To establish the biaxial strain in the (0001) plane that gives MgZnSe2 (R-3m) an elastic constant C33 of 120.6 GPa (tolerance 0.8 GPa), a series of PBEsol calculations was performed with Quantum ESPRESSO 7.5. Runs are available at -1, 0, +1 and +2 % and at no other settings.

The search started at 0 %, where the value obtained was 132.9 GPa. The value is too high, and one point alone does not indicate the direction of the trend. A second run at +2 % gave 121.1 GPa. With this value inside the tolerance, the search was concluded.